Calculations with Stillinger-Weber, run in LAMMPS 22 Jul 2025, are used to locate the share of Hg replaced by Zn at which the mean nearest-neighbour distance of Hg4Te3S (Pmm2) comes to 2.5240 Å, with a tolerance of 0.0080 Å. Calculations are available at 0, 25, 50, 75 and 100 % and at no other settings.

The first run, at 50 %, gives 2.5586 Å.

Because one result cannot indicate the direction, and this one lies above the target, a second point at 75 % is calculated. It comes out at 2.5253 Å. The target of 2.5240 Å is thereby met within the tolerance, after two runs in all.